Which of 9 crystals that contain nitrogen has a Grüneisen parameter of 1.54, within 0.03? To answer this, we calculate the Grüneisen parameter of one candidate after another with PBEsol in Quantum ESPRESSO. Earlier calculations provide the shear modulus for every candidate. These values are collected below.

```
candidate  structure  shear modulus (GPa)
Sr2BrN          R-3m                   30
Sc3GaN4       I4/mmm                  147
ScAlGaN3        P3m1                  144
SrCaZnN2        Cmcm                   41
ZrTiN2        P4/mmm                  173
Sc3InN4        Pm-3m                  140
La3InN         Pm-3m                   45
Ti2CN         P4/mmm                  212
Ca3SbN         Pm-3m                   53
```

The choice is guided by a tendency seen in earlier results for crystals that contain nitrogen: a higher shear modulus mostly goes with a larger Grüneisen parameter.

For Sc3GaN4, the first candidate, the Grüneisen parameter is found to be 2.41.

The value lies above the target, which points to a crystal with a lower shear modulus. For Sr2BrN, with 30 GPa, the result is 1.53.

This meets the requirement, and the search is complete after two runs.